For ZnS (zinc blende), a phonon-limited electron mobility at 300 K of 431.9 cm²/(V s) is wanted, within 2.0 cm²/(V s). The biaxial strain in the (111) plane that gives it is found from r2SCAN calculations in VASP 6.6.1. The mobility also draws on other calculations: HSE06 bands from VASP, and GGA electron–phonon couplings from Quantum ESPRESSO. Available settings: -0.5, 0, +0.5 and +1 %. No other settings can be run.

The search is started at 0 %. The result is 440.2 cm²/(V s). This is too high. From one run, the direction is not known. So a second run is made at +0.5 %. It gives 433.0 cm²/(V s). The target of 431.9 cm²/(V s) is therefore reached within the tolerance. The search stops here.